# Search among point defects in crystals that contain tantalum for a target defect formation energy

To find which of 14 point defects in crystals that contain tantalum reaches a defect formation energy of 2.70 eV within 0.50 eV, we ran PBE calculations in GPAW, one candidate at a time. The maximum shift of a host atom of each candidate was already known from earlier calculations and is listed below.

| candidate | crystal structure | defect | max. shift of a host atom (Å) |
|---|---|---|---|
| TaNbP2 | Imm2 | Ta-on-Nb antisite, −2% biaxial strain in the (001) plane, cell of 36 atoms | 0.00 |
| TaP2 | I4/mmm | Ta-on-P antisite, cell of 27 atoms | 0.28 |
| TiTa3C4 | Pmmm | Ti-on-Ta antisite (site 1 of 2), cell of 32 atoms | 0.02 |
| BaTaS3 | P6_3/mmc | Ta vacancy, cell of 29 atoms | 0.39 |
| TaGe2 | P6_222 | Ta vacancy, cell of 26 atoms | 0.14 |
| TaSiC2 | R3m | C vacancy (next to 3 Si and 1 Ta), cell of 27 atoms | 0.37 |
| Ta2VC3 | P-3m1 | C vacancy (next to 3 Ta and 3 V), cell of 23 atoms | 0.12 |
| TaNb2C3 | P-3m1 | Nb-on-Ta antisite, cell of 24 atoms | 0.01 |
| TiTaSi4 | P2_1/m | Si vacancy (site 4 of 4), cell of 23 atoms | 0.14 |
| YTaO4 | P2/c | Ta vacancy, cell of 23 atoms | 0.34 |
| YTaSi2O8 | I-4m2 | Si vacancy (site 2 of 2), cell of 35 atoms | 0.16 |
| Ta2VOs | Heusler | V-on-Ta antisite, cell of 32 atoms | 0.04 |
| TaNbAl6 | C2/m | Al vacancy (next to 8 Al, 3 Nb and 1 Ta), cell of 23 atoms | 0.13 |
| Ta4MnS8 | P6_3/mmc | Mn-on-Ta antisite (site 2 of 2), cell of 26 atoms | 0.11 |

For point defects in crystals that contain tantalum, earlier results indicated that the defect formation energy is mostly higher where the maximum shift of a host atom is larger. The choice was guided by this.

1. For the V-on-Ta antisite in Ta2VOs, the first candidate, the result was 0.23 eV.
2. Since the result was too low, we chose the Mn-on-Ta antisite in Ta4MnS8, with a larger maximum shift of a host atom (0.11 Å). Its result was 1.96 eV.
3. The result fell short of the target, so we went to the Al vacancy in TaNbAl6, whose maximum shift of a host atom of 0.13 Å is larger. It gave 2.64 eV.

It was within the tolerance, so this crystal was the one sought and the search stopped.